**AlInO3 (P6_3/mmc): solving for the biaxial strain in the (0001) plane at a wanted volume per atom**

The aim is the biaxial strain in the (0001) plane at which AlInO3 (P6_3/mmc) has a volume per atom of 10.71 Å³ (tolerance 0.02 Å³). Runs were done with r2SCAN in VASP. Only -1.5, -0.75, 0, +0.75 and +1.5 % can be run, and nothing in between.

Starting at 0 % gives 10.89 Å³. The last value is too high, and stretching a crystal usually gives it more volume. The next setting is therefore −1.5 %, with a result of 10.70 Å³. The target was 10.71 Å³, and this result is within the tolerance, which ends the search.